The goal is a mean nearest-neighbour distance of 2.517 Å for GaP (zinc blende), within 0.010 Å. We vary the share of P replaced by Sb and calculate with MACE-MPA-0 in MACE 0.3.16. Calculations are available only at 0, 25, 50, 75 and 100 %.

The first run, at 100 %, gives 2.686 Å. The search began at an end of the available settings. That result exceeds the target. The next candidate is 75 %, on the only side left. It yields 2.514 Å. The tolerance is met, and the search ends here. Interpolated, the setting for exactly 2.517 Å is about 75.4 %.